Calculations with PBE in VASP are made for one candidate at a time to find which of 12 crystals of space group Pc has a minimum direct gap of 0.728 eV to within 0.100 eV. Earlier calculations give the following values of volume per atom for the candidates.

\begin{tabular}{lr}
\hline
candidate & volume per atom (Å³) \\
\hline
HfGeO4 & 10.70 \\
Mg2SiGeN4 & 11.43 \\
Cd2SiSnN4 & 14.05 \\
LuTaO4 & 12.30 \\
Cd2SiGeN4 & 12.85 \\
ZrTiO4 & 11.21 \\
HfCd2SiN4 & 14.00 \\
HfSnS4 & 21.31 \\
Na2ZnSiO4 & 13.03 \\
Mg2SiSnN4 & 12.50 \\
ZrSnS4 & 21.60 \\
Ga3AlN4 & 11.48 \\
\hline
\end{tabular}

For crystals of space group Pc, earlier results link a larger volume per atom to a mostly smaller minimum direct gap. The next candidate is chosen on that basis.

The first candidate is HfGeO4. Its minimum direct gap comes out as 3.409 eV. Since the result is above target, HfSnS4 is chosen for its larger volume per atom of 21.31 Å³. It gives 0.712 eV. HfSnS4 meets the target with 0.712 eV, after two runs.